### Finding a wanted maximum zone-centre phonon frequency without LO shift among crystals that contain strontium

Which of 14 crystals that contain strontium has a maximum zone-centre phonon frequency without LO shift of 789.64 cm⁻¹, to within 30.00 cm⁻¹? We calculate the maximum zone-centre phonon frequency without LO shift one candidate at a time with PBEsol in VASP. Here are the bulk moduli of the candidates, from calculations done before.

\begin{tabular}{lrr}
\hline
candidate & structure & bulk modulus (GPa) \\
\hline
BaSrTi2O6 & Fm-3m & 181.71 \\
SrCaH4 & Pmc2\_1 & 45.22 \\
BaSrPb2O6 & Fm-3m & 119.57 \\
SrHf2PbO6 & Fm-3m & 178.56 \\
SrCd2Ge2 & I4/mmm & 54.91 \\
SrLa & WC type & 20.87 \\
SrSi2Sn2 & P-3m1 & 45.03 \\
SrS2 & I4/mcm & 54.43 \\
SrRh2Ge2 & I4/mmm & 98.27 \\
SrCd2SbP & P3m1 & 50.19 \\
Sr2HfSnO6 & P4/m & 160.82 \\
BaSr2O3 & P-3m1 & 87.28 \\
SrCd2Sb2 & P-3m1 & 42.86 \\
SrCd2P2 & P-3m1 & 60.85 \\
\hline
\end{tabular}

Earlier results for crystals that contain strontium show that those with a higher bulk modulus mostly have a higher maximum zone-centre phonon frequency without LO shift. This guides the choice of candidates.

For SrCd2Sb2, the first candidate, the maximum zone-centre phonon frequency without LO shift is 140.15 cm⁻¹.

We need a higher value, so we choose SrHf2PbO6 with its higher bulk modulus of 178.56 GPa. It gives 865.76 cm⁻¹.

From the last two results, a linear estimate suggests a bulk modulus of about 164.32 GPa. We take Sr2HfSnO6, the nearest remaining crystal at 160.82 GPa, and get 771.40 cm⁻¹.

This crystal is the one we were looking for.